The task is to find, among 10 crystals that contain tantalum, a crystal with a density of states near the Fermi level of 0.08 states/eV per atom within 0.02 states/eV per atom. We calculate one candidate after another with PBEsol, using Quantum ESPRESSO 7.5. The following table shows the volume per atom of the candidates, which earlier calculations provide.

| candidate | volume per atom (Å³) |
|---|---|
| TaVP2 (Pmm2) | 14.2 |
| TaW (Cmme) | 16.5 |
| YTaCu2Si4 (P4mm) | 15.4 |
| Na2TaOsO6 (R-3) | 11.6 |
| Ta2Si (I4/mcm) | 15.8 |
| TaN (P-62m) | 11.2 |
| TaNbMoP3 (P3m1) | 15.0 |
| KLaTa2O6 (P4/mmm) | 12.9 |
| Ta4NbN5 (Amm2) | 10.6 |
| TaWCN (Pmm2) | 10.5 |

Earlier results show a trend for crystals that contain tantalum. When their volume per atom is larger, their density of states near the Fermi level is mostly higher as well, so I let this guide the choice.

We begin the search with YTaCu2Si4. Its density of states near the Fermi level comes out as 0.28 states/eV per atom.

Since the last value is too high, the next candidate is KLaTa2O6, with a smaller volume per atom of 12.9 Å³. We obtain 0.27 states/eV per atom.

With the result above the target, we turn to a smaller volume per atom. The candidate Ta4NbN5 has a volume per atom of 10.6 Å³ and gives 0.05 states/eV per atom.

Drawing a straight line through the last two points, we find the target at a volume per atom of roughly 10.9 Å³. We choose TaN, whose volume per atom of 11.2 Å³ lies closest, and obtain 0.10 states/eV per atom.

The search stops here, after four runs, because this crystal meets the target closely enough.